Matching a required net spin moment per atom within a set of crystals of space group P4/mmm

Here the search runs over 11 crystals of space group P4/mmm. The aim is a net spin moment per atom of 1.180 μB, within 0.060 μB, and each candidate is calculated separately with PBEsol in SIESTA 5.4.2. Previous calculations provide the density of states near the Fermi level for all candidates. They are shown in the table that follows.

```
candidate,DOS within 0.2 eV of the Fermi level (states/eV per atom)
TiAlCu2,0.66
Sr2ZrRuO6,0.39
Ba2NbFeO6,0.24
Co2AuSn,0.88
SrTi3O6,0.45
Fe2CoNi,1.16
Ca2NbFeO6,0.29
Fe5Ni4Pt,0.64
Sr2NbFeO6,0.27
Y2NiSnO6,0.19
CoNi,1.10
```

The choice is guided by what earlier results show for crystals of space group P4/mmm: a higher density of states near the Fermi level usually comes with a larger net spin moment per atom.

The search starts with TiAlCu2. Its net spin moment per atom is 0.148 μB. The result lies below the target. We therefore turn to a crystal with a higher density of states near the Fermi level, namely CoNi (1.10 states/eV per atom), and obtain 1.171 μB. Its result lies within the tolerance of the target, so this is the crystal sought, found after two runs.